The aim is a volume per atom of 18.67 Å³ for Ba2Ni5Ge4 (C2/m), within 0.05 Å³, and the setting to vary is the biaxial strain in the (010) plane. Each run is an r2SCAN calculation in VASP 6.6.1. Keep in mind that the only settings I am able to compute are -1.6, -0.8, 0, +0.8 and +1.6 %.

Starting at 0 %, I find 19.14 Å³.

The current result is too high. I use the fact that stretching a crystal usually gives it more volume, so −0.8 % is the natural next step. It gives 18.91 Å³.

A straight line through the last two runs reaches the target at about −1.63 %. The nearest setting available is −1.6 %, which gives 18.69 Å³.

The result lies within the tolerance of the target, so I am done after three runs.